Our question is which of 11 crystals of space group P3m1 has a volume per atom equal to 27.9 Å³, within a tolerance of 0.8 Å³. We answer it by calculating one candidate at a time, with r2SCAN in VASP. To guide the search we use the mean atomic mass, which is known for each candidate and shown in the following table.

```
candidate    mean atomic mass (u)
Zn5SnTe6                    100.9
Li3LaBiP                     66.6
Al2AsN                       35.7
B2PN                         16.7
AlBSb2                       70.3
ZnCd2Hg3Te6                 138.1
In6As5P                      91.2
B2AsN                        27.6
Ru2SiGe                      75.7
BeCd2SeS2                    62.8
Ga2AsN                       57.1
```

It helps to know a trend seen in earlier results for crystals of space group P3m1: a higher mean atomic mass usually comes with a larger volume per atom. We rely on this trend when picking candidates. To begin with, we calculate Li3LaBiP and find a volume per atom of 21.2 Å³. This is too low, so we next choose a crystal with a higher mean atomic mass: In6As5P, whose mean atomic mass is 91.2 u. It gives 28.0 Å³. With this result we have found the crystal we were looking for, and no further candidates need to be examined.